Finding the biaxial strain in the (0001) plane that gives Bi3Te2Se (P3m1) a set density

The task: find the biaxial strain in the (0001) plane that gives Bi3Te2Se (P3m1) a density of 8.120 g/cm³, within 0.008 g/cm³. We calculate with PET-MAD-S 1.6+D3(BJ) in UPET. Only a fixed set of settings is available: -2.4, -1.6, -0.8 and 0 %.

We begin with 0 %. This gives 8.021 g/cm³. Our current result is too low. Because stretching a crystal usually lowers its density, we choose -0.8 % next. That run gives 8.057 g/cm³. We draw a straight line through the last two results. It hits the target near -2.20 %. We run at -2.4 %, the closest setting, and get 8.136 g/cm³. The results at -2.4 % and -0.8 % bracket the target. The next run, at -1.6 %, lies between them and yields 8.094 g/cm³. Two neighbouring settings, -2.4 % and -1.6 %, enclose the target of 8.120 g/cm³. Still, both results miss the tolerance, and no setting lies between them. We take -2.4 % as the closest, at 8.136 g/cm³. The straight-line estimate for the target is about -2.10 %.

The table below gives the runs in the sequence they were made.

| strain (%) | density (g/cm³) |
|---|---|
| 0 | 8.021 |
| -0.8 | 8.057 |
| -2.4 | 8.136 |
| -1.6 | 8.094 |